### Finding a crystal with a wanted elastic constant C33 among crystals of three elements

We want to find, among 12 crystals of three elements, one with an elastic constant C33 of 253 GPa give or take 20 GPa. Each candidate is calculated in turn using CP2K with PBE.

The table below lists the mean nearest-neighbour distance of each candidate, taken from earlier calculations.

| candidate | structure | mean nearest-neighbour distance (Å) |
|---|---|---|
| BaPbO2 | P4/mmm | 2.719 |
| Bi2SeO2 | I4/mmm | 2.557 |
| Al4AsP3 | R3m | 2.395 |
| SiPbC2 | I-42d | 2.013 |
| HfNbC2 | P4/mmm | 2.278 |
| Bi2TeO2 | I4/mmm | 2.602 |
| CdZnS2 | R3m | 2.416 |
| WSnTe8 | P422 | 2.910 |
| In2SbP | P3m1 | 2.669 |
| TaMoC2 | P4/mmm | 2.205 |
| AlAsO4 | I-4 | 1.719 |
| KTlCl2 | P-3m1 | 3.216 |

The search draws on a trend seen in earlier results for crystals of three elements: a larger mean nearest-neighbour distance mostly comes with a lower elastic constant C33. Our first calculation is for In2SbP, with a result of 93 GPa. We need to go up, so we try Al4AsP3, whose mean nearest-neighbour distance of 2.395 Å is smaller. The calculation gives 158 GPa. A linear estimate from the last two results points to a mean nearest-neighbour distance of roughly 1.995 Å. We take SiPbC2, at 2.013 Å the nearest one left, and obtain 239 GPa. That matches 253 GPa within the tolerance, so this crystal is the one, found after three runs.